This search looks for a crystal with a Young's modulus of 64.61 GPa, within 4.00 GPa, among 15 crystals that contain indium. The Young's modulus is calculated with PET-MAD-S 1.6 in UPET 0.3.1, one candidate at a time. For each candidate, the mean nearest-neighbour distance is already known from earlier calculations. The table shows these values.

```
candidate            mean nearest-neighbour distance (Å)
GaInAsN (Cm)                                      2.1525
AlGaIn4P6 (Cm)                                    2.4682
In3Ag3PbSb (Pm)                                   2.8302
In5SbAs2P2 (I-4m2)                                2.6218
Y2Sc3InN6 (Pm)                                    2.1550
AlGa2In3P6 (Cm)                                   2.4127
Al3In3Sb4As2 (P3m1)                               2.6176
InAuS2 (P3m1)                                     2.4580
InAu3Bi4 (P-3m1)                                  2.9388
GaIn6P7 (R3m)                                     2.5109
AlInS3 (R32)                                      2.4569
Al5In2AsP6 (Cm)                                   2.3977
Ga2InSbP2 (Imm2)                                  2.4455
BaInPt (P-6m2)                                    2.9954
YSc2InP4 (I4/mmm)                                 2.7349
```

Among crystals that contain indium, a larger mean nearest-neighbour distance mostly goes with a lower Young's modulus. The search uses this to choose the next candidate. The first candidate is Al5In2AsP6. Its Young's modulus comes out as 102.26 GPa. The value exceeds the target. A crystal with a larger mean nearest-neighbour distance is chosen next: In5SbAs2P2, at 2.6218 Å. It gives 65.52 GPa. This crystal is the one that was looked for. The search ends here.